A search among crystals of three elements for a chosen formation energy

Using PBEsol in ABINIT 10.8.3, we calculate the formation energy of 13 crystals of three elements one by one until a value of −0.7066 eV/atom, within 0.0600 eV/atom, is found. The following table gives the mean nearest-neighbour distance for each candidate. All values come from earlier calculations.

| candidate | structure | mean nearest-neighbour distance (Å) |
|---|---|---|
| MgZn3Se4 | Cm | 2.453 |
| TiGa2Ag | P-6m2 | 2.751 |
| Ga2InAs3 | P3m1 | 2.478 |
| Sc3GaO | Pm-3m | 2.328 |
| LuY2B6 | R-3m | 2.123 |
| ScSbO4 | I-4 | 1.884 |
| ScAl5N6 | P3m1 | 1.911 |
| Ti5C2N3 | P-6m2 | 2.145 |
| WMoSi4 | P2 | 2.556 |
| WMoC2 | P-6m2 | 2.186 |
| GaHO2 | Pmn2_1 | 1.377 |
| CdHg4S5 | Imm2 | 2.538 |
| Ti4C3N | Pm-3m | 2.135 |

For crystals of three elements, earlier results indicate that the formation energy is mostly higher where the mean nearest-neighbour distance is larger. The choice of candidates follows this trend.

We begin with Ga2InAs3, whose formation energy comes out at −0.2485 eV/atom. The result lies above the target, and we therefore turn to a crystal with a smaller mean nearest-neighbour distance: WMoC2, whose mean nearest-neighbour distance is 2.186 Å. It gives −0.2417 eV/atom. For WMoC2 the value has moved the wrong way, although the mean nearest-neighbour distance suggested otherwise. This is a reminder that the mean nearest-neighbour distance is only a rough guide, and the search continues. To bring the value down, the next candidate is ScAl5N6, with a smaller mean nearest-neighbour distance, namely 1.911 Å. Its result is −1.5158 eV/atom. If the value changed linearly with the mean nearest-neighbour distance, the target would lie at about 2.086 Å. Of the candidates still open, LuY2B6 (2.123 Å) is the closest, and it gives −0.6679 eV/atom. This crystal therefore meets the target of −0.7066 eV/atom within the tolerance, and the search ends after four runs.